## Selecting from crystals of two elements by minimum direct gap

The goal is a minimum direct gap of 0.92 eV, within 0.20 eV. We test 12 crystals of two elements one by one, using PBEsol+D3(BJ) in GPAW 26.7.0.

For each candidate, the volume per atom is known from earlier calculations. The values are as follows.

| candidate | volume per atom (Å³) |
|---|---|
| GeO2 (P3_121) | 13.180 |
| ZnSe (P4_2/mnm) | 22.802 |
| AlAs (wurtzite) | 22.348 |
| ClF3 (Cmc2_1) | 15.052 |
| GeC (P6_3/mmc) | 16.940 |
| GaN (rock salt) | 9.395 |
| GaSb (wurtzite) | 27.565 |
| AlSb (zinc blende) | 28.236 |
| CaCl2 (Pnnm) | 25.981 |
| AlAs (zinc blende) | 22.360 |
| InP (zinc blende) | 24.631 |
| SiO2 (P3_221) | 12.391 |

The choice follows a trend from earlier results for crystals of two elements: where the volume per atom is larger, the minimum direct gap is mostly smaller.

For GaN, the first candidate, the minimum direct gap is 2.78 eV.

This is too high, so a crystal with a larger volume per atom is next: GeC, with 16.940 Å³. It gives 1.03 eV.

It meets the target within the tolerance. The search ends after two runs.